The biaxial strain in the (10-10) plane at which the density of WSi2 (P6_222) reaches 9.72 g/cm³, within 0.02 g/cm³, is sought by calculations with PBEsol in GPAW 26.7.0. No settings other than 0, +0.75, +1.5 and +2.25 % were considered in the runs.

Starting at 0 %, a value of 9.95 g/cm³ is obtained. It is known that stretching a crystal usually lowers its density. As the current value is too high, +1.5 % is run next and gives 9.72 g/cm³. The target of 9.72 g/cm³ is met within the tolerance, and the search is stopped.